## Finding the pressure that gives ZrO2 (P2_1/c) a set heat capacity at 300 K

The task: find the pressure that gives ZrO2 (P2_1/c) a heat capacity at 300 K of 18.23 J/(K·mol of atoms), within 0.04 J/(K·mol of atoms). We calculate with PET-OMAD-S in UPET. We can run the calculation only at 0, 3, 6 and 12 GPa.

Run one uses 0 GPa and yields 19.09 J/(K·mol of atoms). The first run used a setting at one end of the range and gave a value that is too high. Only settings on one side remain. The next run therefore uses 3 GPa, which gives 18.89 J/(K·mol of atoms).

The linear estimate from the last two runs is about 12.9 GPa. The nearest setting we can use is 12 GPa. The result is 18.23 J/(K·mol of atoms). This meets the target of 18.23 J/(K·mol of atoms). The search ends.